The task is to find, among 16 crystals of three elements, a crystal with a maximum zone-centre phonon frequency without LO shift of 1323.64 cm⁻¹ within 30.00 cm⁻¹. We calculate one candidate after another with vdW-DF, using SIESTA. The table below lists the mean nearest-neighbour distance for each candidate, taken from earlier calculations.

```json
[
  {"candidate": "Ca2ZrO4", "structure": "I4/mmm", "mean nearest-neighbour distance (Å)": 2.119},
  {"candidate": "NaAuTe", "structure": "P6_3/mmc", "mean nearest-neighbour distance (Å)": 3.023},
  {"candidate": "WMoO6", "structure": "P4mm", "mean nearest-neighbour distance (Å)": 1.833},
  {"candidate": "NaReO4", "structure": "I4_1/amd", "mean nearest-neighbour distance (Å)": 1.863},
  {"candidate": "HfTaC2", "structure": "P-4m2", "mean nearest-neighbour distance (Å)": 2.130},
  {"candidate": "GaAlN2", "structure": "P-4m2", "mean nearest-neighbour distance (Å)": 1.940},
  {"candidate": "Al2PN", "structure": "P3m1", "mean nearest-neighbour distance (Å)": 2.060},
  {"candidate": "ZrSiS", "structure": "P4/nmm", "mean nearest-neighbour distance (Å)": 2.658},
  {"candidate": "GaInN2", "structure": "P3m1", "mean nearest-neighbour distance (Å)": 2.055},
  {"candidate": "Zr3HfO8", "structure": "P-4m2", "mean nearest-neighbour distance (Å)": 2.087},
  {"candidate": "SrTiO3", "structure": "cubic perovskite", "mean nearest-neighbour distance (Å)": 2.153},
  {"candidate": "W3MoO12", "structure": "Pmmm", "mean nearest-neighbour distance (Å)": 1.923},
  {"candidate": "SrTiO3", "structure": "I4/mcm", "mean nearest-neighbour distance (Å)": 2.138},
  {"candidate": "SrHfO3", "structure": "I4/mcm", "mean nearest-neighbour distance (Å)": 2.218},
  {"candidate": "B2PN", "structure": "P-6m2", "mean nearest-neighbour distance (Å)": 1.710},
  {"candidate": "LaNiAg", "structure": "P-6m2", "mean nearest-neighbour distance (Å)": 2.843}
]
```

Earlier results for crystals of three elements show that those with a larger mean nearest-neighbour distance mostly have a lower maximum zone-centre phonon frequency without LO shift. I use this to guide the choice. The search opens with NaReO4, which gives 960.97 cm⁻¹. To raise the result, we look for a crystal with a smaller mean nearest-neighbour distance. B2PN, at 1.710 Å, gives 1305.91 cm⁻¹. This matches 1323.64 cm⁻¹ within the tolerance, so the search ends here after two runs.